For MgSn5O6 (P4mm), the biaxial strain in the (001) plane is to be found at which the density comes to 5.62 g/cm³ ± 0.01 g/cm³. Each setting is calculated with r2SCAN+D3(BJ) in VASP. The possible settings for a run are limited to -1.5, -0.75, 0, +0.75 and +1.5 %, so the answer has to be found among these values.

Starting at 0 %, the result is 5.71 g/cm³.

The value so far is too high. Since stretching a crystal usually lowers its density, the next run moves to +0.75 %, which gives 5.66 g/cm³.

The last two runs, joined by a straight line, point to roughly +1.35 %. The closest setting that can be used is +1.5 %, and it yields 5.62 g/cm³.

With this the target of 5.62 g/cm³ is met within the tolerance, and the search is complete.